Which of 12 crystals of space group Pmm2 that contain oxygen has a band gap of 2.94 eV, within 0.09 eV? We calculate the band gap for one candidate at a time with PBE in VASP.

Earlier calculations give the formation energy of each candidate, as listed below.

```json
[
  {"candidate": "HfTi2Pb3O9", "formation energy (eV/atom)": -2.41},
  {"candidate": "BaHf2SnO6", "formation energy (eV/atom)": -2.96},
  {"candidate": "SrZr2SnO6", "formation energy (eV/atom)": -2.88},
  {"candidate": "RbLiTa2O6", "formation energy (eV/atom)": -2.62},
  {"candidate": "Ta3VO10", "formation energy (eV/atom)": -2.61},
  {"candidate": "Mg3Cd3Cu2O8", "formation energy (eV/atom)": -1.45},
  {"candidate": "Ba2NbGaO6", "formation energy (eV/atom)": -2.62},
  {"candidate": "KLaZr2O6", "formation energy (eV/atom)": -3.22},
  {"candidate": "CsLiTa2O6", "formation energy (eV/atom)": -2.61},
  {"candidate": "KLiTa2O6", "formation energy (eV/atom)": -2.67},
  {"candidate": "Li2TaNbO6", "formation energy (eV/atom)": -2.61},
  {"candidate": "NaLiTa2O6", "formation energy (eV/atom)": -2.66}
]
```

Among crystals of space group Pmm2 that contain oxygen, earlier results indicate that the formation energy and the band gap tend to move in opposite directions. This is used to guide the choice.

1. Starting with Li2TaNbO6, the calculation gives 1.91 eV.
2. Too low, so a lower formation energy is called for. The next choice is KLaZr2O6, at -3.22 eV/atom, and it yields 3.29 eV.
3. A straight line through the last two results puts the target at a formation energy of about -3.07 eV/atom. Of the remaining candidates, BaHf2SnO6 (-2.96 eV/atom) comes closest, and it gives 3.23 eV.
4. Too high, so a higher formation energy is called for. The next choice is SrZr2SnO6, at -2.88 eV/atom, and it yields 2.99 eV.

That settles it: this is the crystal the search set out to find.